I sought the biaxial strain in the (001) plane at which the density of Nb (bcc) comes to 8.42 g/cm³ with a tolerance of 0.02 g/cm³, running r2SCAN calculations in GPAW at several settings. Calculations are available only at the following settings: -3, -1.5, 0, +1.5 and +3 %.

The run at 0 %, with which I began, gives 8.58 g/cm³. The value so far is too high. Since stretching a crystal usually lowers its density, I move to +1.5 %, which gives 8.48 g/cm³. From the last two runs, a linear estimate puts the target at roughly +2.4 %. At +3 %, the nearest available setting, the result is 8.41 g/cm³. This meets the target of 8.42 g/cm³ within the tolerance, which concludes the search.